The goal is a volume per atom of 26.71 Å³ for CdHgSeS (P3m1), within 0.02 Å³. We change the strain along [0001] under uniaxial stress and calculate the volume per atom with PBEsol, using VASP. You can run the calculation at -1.6, -0.8, 0, +0.8 and +1.6 %, but at no other setting.

The search starts at 0 %, with a result of 26.87 Å³. With -0.8 % we get 26.79 Å³. We chose this setting because the last value was too high and stretching a crystal usually gives it more volume. A straight line through the last two points crosses the target near -1.60 %. The closest setting we can run is -1.6 %. It gives 26.72 Å³. That meets the target of 26.71 Å³. No more runs are needed.